**Search for the thickness of a film with (11-20) faces that gives TaN (WC type) a target density of states near the Fermi level**

For TaN (WC type), the thickness of a film with (11-20) faces is varied until the density of states near the Fermi level equals 0.37 states/eV per atom within 0.02 states/eV per atom. All runs use PBE in CP2K. No settings other than 4.4, 7.4, 10.3 and 13.3 Å are available for runs.

A first run at 10.3 Å gives 0.44 states/eV per atom.

The result exceeds the target. To learn the direction, a second run is made at 13.3 Å. It gives 0.38 states/eV per atom. This is within the tolerance of the target, and the search ends.